The biaxial strain in the (10-10) plane at which Nb5N6 (P6_3/mcm) attains a chosen density

Using UPET with PET-MAD-S 1.6, we looked for the biaxial strain in the (10-10) plane at which Nb5N6 (P6_3/mcm) attains a density of 7.55 g/cm³, accepting results within 0.01 g/cm³. Runs are available at -1.5, -1, -0.5 and 0 % and at no other settings.

A first run at 0 % returns 7.43 g/cm³. The value so far is too low. Since stretching a crystal usually lowers its density, the next run moved to -1 %, which gave 7.53 g/cm³.

The last step went the right way but not far enough, so we continued to -1.5 %. This gives 7.58 g/cm³. We could not find a setting within the tolerance of the target. The neighbouring settings -1.5 % and -1 % give results on either side of 7.55 g/cm³, and -1 % is the closer one at 7.53 g/cm³. A linear estimate between them reaches the target near -1.20 %.